Among 9 carbon-doped crystals that contain nitrogen, one with a gap between filled and empty levels of 0.55 eV ± 0.05 eV is sought. Each candidate is calculated in turn, using r2SCAN in the unnamed plane-wave code. The table below lists the change in volume per atom of every candidate, taken from earlier calculations.

| candidate | crystal structure | defect | change in volume (%) |
|---|---|---|---|
| ScInN2 | Pmn2_1 | C-doped, cell of 32 atoms | 0.85 |
| YN | P6_3/mmc | C-doped, cell of 48 atoms | 0.55 |
| Sc5InN6 | P2/m | C-doped, cell of 24 atoms | 1.03 |
| GaN | zinc blende | C-doped, cell of 32 atoms | 0.72 |
| Sc2GaInN4 | P3m1 | C-doped, cell of 32 atoms | 0.74 |
| Si3Ge3N8 | P-6 | C-doped, cell of 42 atoms | 0.90 |
| Si5GeN8 | Pm | C-doped, cell of 28 atoms | 1.31 |
| Si2Ge3SnN8 | Pm | C-doped, cell of 28 atoms | 1.30 |
| Zn3N2 | Ia-3 | C-doped, cell of 40 atoms | 0.33 |

Guide for the choice: in earlier results on carbon-doped crystals that contain nitrogen, those with a larger change in volume per atom mostly had a larger gap between filled and empty levels. Candidate 1, C-doped Si3Ge3N8: gap between filled and empty levels 1.42 eV. A candidate with a smaller change in volume per atom should bring the value down. The next one is C-doped YN, whose change in volume per atom is 0.55 %, and it gives 0.52 eV. With a target of 0.55 eV, this crystal meets the criterion, and no further crystals are needed.